**Choice of biaxial strain in the (110) plane for a target mean nearest-neighbour distance of AlSb (zinc blende)**

The aim is to find the biaxial strain in the (110) plane at which the mean nearest-neighbour distance of AlSb (zinc blende) reaches 2.6486 Å, within 0.0020 Å. Calculations with r2SCAN in the unnamed code are used. Results can be obtained for -1.5, -0.75, 0, +0.75 and +1.5 %, but not for intermediate or other settings.

We start at +1.5 % and obtain 2.6851 Å. The value so far is too high. Since stretching a crystal usually moves its atoms apart, the next setting is +0.75 %, which gives 2.6799 Å. Continuing in the same direction, a run at -0.75 % gives 2.6614 Å. A linear estimate from the last two runs gives about -1.79 %. The closest setting available is -1.5 %, which yields 2.6485 Å. The result meets the target of 2.6486 Å within tolerance, so the search stops here, after four runs.

All runs described above, in the order performed:

| strain (%) | mean nearest-neighbour distance (Å) |
|---|---|
| 1.5 | 2.6851 |
| 0.75 | 2.6799 |
| -0.75 | 2.6614 |
| -1.5 | 2.6485 |